# Finding the biaxial strain in the (11-20) plane that gives VMo2N3 (P-6m2) a chosen volume per atom

The aim here is to find the biaxial strain in the (11-20) plane that gives VMo2N3 (P-6m2) a volume per atom of 9.595 Å³, within 0.020 Å³. All runs use PBEsol, in VASP. The available runs are limited to 0, +0.8, +1.6 and +2.4 %.

A first run is made at +1.6 %. The result is 9.555 Å³. So far the value is too low. It is known that stretching a crystal usually gives it more volume. The search therefore moves to +2.4 %, which gives 9.657 Å³. Neither +1.6 % nor +2.4 % reaches 9.595 Å³ within the tolerance, though the target lies between their results. These two settings are neighbours, so no setting fits. Of the two, +1.6 % is closer, with 9.555 Å³. A straight line through both results meets the target near +1.91 %.